This search goes through 10 crystals of space group I2_12_12_1 to find one with a minimum direct gap of 0.682 eV, within 0.060 eV. The minimum direct gap is calculated with r2SCAN in GPAW, one candidate at a time.

Before we start, let's look at the mean nearest-neighbour distance of each candidate, as found in earlier calculations.

```
candidate  mean nearest-neighbour distance (Å)
GaAgTeS                                   2.47
ZnSiSbAs                                  2.47
LaTiNO2                                   2.08
GeSeS                                     2.28
CdSiSbAs                                  2.51
MgSiSbAs                                  2.50
InAgTeS                                   2.60
ScAgTeS                                   2.57
AlAgSeS                                   2.37
SnSeS                                     2.46
```

Here a trend helps: among crystals of space group I2_12_12_1, a larger mean nearest-neighbour distance mostly goes with a smaller minimum direct gap, according to earlier results. This guides which candidate to try next.

First on the list is GeSeS, which gives a minimum direct gap of 2.300 eV.

That is too high, so next is a crystal with a larger mean nearest-neighbour distance: InAgTeS, at 2.60 Å. It gives 0.683 eV.

That value is close enough to the target of 0.682 eV, and this crystal is the one the search was after. It took two runs.